### Which pressure gives SnTe (rock salt) the wanted linear thermal expansion coefficient at 300 K

The question here is which pressure brings the linear thermal expansion coefficient at 300 K of SnTe (rock salt) to 9.79 ×10⁻⁶/K, within 0.40 ×10⁻⁶/K. I ran PBEsol in Quantum ESPRESSO to find it. The available runs cover 0, 1.5, 3 and 6 GPa and nothing in between.

I start at 0 GPa and get 17.96 ×10⁻⁶/K. My first run used a setting at one end of the available range, and the value came out too high. That left only the settings on one side. I ran 3 GPa next, and it gave 12.23 ×10⁻⁶/K. The last step went the right way but not far enough, so I go further, to 6 GPa. It gives 9.53 ×10⁻⁶/K. This lies close enough to the target of 9.79 ×10⁻⁶/K, and I stopped after three runs. Between the runs, the interpolated setting for exactly 9.79 ×10⁻⁶/K is about 5.71 GPa.

All runs described above are listed below in the order I made them.

```
pressure (GPa)  linear thermal expansion at 300 K (×10⁻⁶/K)
0                                                     17.96
3                                                     12.23
6                                                      9.53
```